## Finding the strain along [1-100] under uniaxial stress that gives Ga4TeSeS2 (P3m1) a chosen density

At which strain along [1-100] under uniaxial stress does the density of Ga4TeSeS2 (P3m1) come to 4.706 g/cm³, within 0.005 g/cm³? We determine this with PBE+D3(BJ) in GPAW 26.7.0. The available settings are -2, -1, 0, +1 and +2 %, and no others.

We start at 0 % and obtain 4.697 g/cm³.

So far the result is too low, and stretching a crystal usually lowers its density. The search therefore continues with -1 % and obtains 4.720 g/cm³. The target of 4.706 g/cm³ lies between the results for -1 % and 0 %, two neighbouring settings, but neither result falls within the tolerance. The closer of the two is 0 %, with 4.697 g/cm³. A straight line between both results reaches the target at about -0.4 %.